The question is at which share of Zn replaced by Mg the density of ZnO (P4_2/mnm) reaches 3.954 g/cm³, within 0.100 g/cm³, and PBE calculations in VASP 6.6.1 are used to find it. We can run the calculation at 0, 25, 50, 75 and 100 % and at no other setting.

At 75 %, the first result is 3.291 g/cm³. The value is below the target. With only one run there is no way to know which direction helps, so a second calculation at 100 % follows and yields 2.634 g/cm³.

A linear estimate from the last two results points to roughly 50 %. Running at 50 %, the nearest setting to that, gives 3.938 g/cm³. The result is within the tolerance, which ends the search after three runs.